### The formation energy of crystals that contain fluorine: finding a suitable crystal

In this exercise, the formation energy of 10 crystals that contain fluorine is calculated candidate by candidate with r2SCAN+rVV10+SOC in the unnamed code, until one is found at -0.8974 eV/atom within 0.0900 eV/atom.

Each candidate's mean atomic mass is known already, and the table below lists it.

| candidate | mean atomic mass (u) |
|---|---|
| CaHfF6 (Fm-3m) | 42 |
| RbAsF6 (R-3) | 34 |
| CaTiF6 (Fm-3m) | 25 |
| CsAsF6 (R-3) | 40 |
| CaCdPF (P4/nmm) | 51 |
| CdPbPF (P4/nmm) | 92 |
| CaSiF6 (Fm-3m) | 23 |
| CaZrF6 (Fm-3m) | 31 |
| TlAsF6 (R-3) | 49 |
| CaSnF6 (Fm-3m) | 34 |

The choice is guided by a tendency seen in earlier results for crystals that contain fluorine: a higher mean atomic mass mostly goes with a higher formation energy. For CaCdPF, the first candidate, the formation energy is found to be -1.9606 eV/atom. This is too low, so a crystal with a higher mean atomic mass is taken next: CdPbPF, with a mean atomic mass of 92 u. It gives -0.8800 eV/atom. This meets the requirement, and the search is complete after two runs.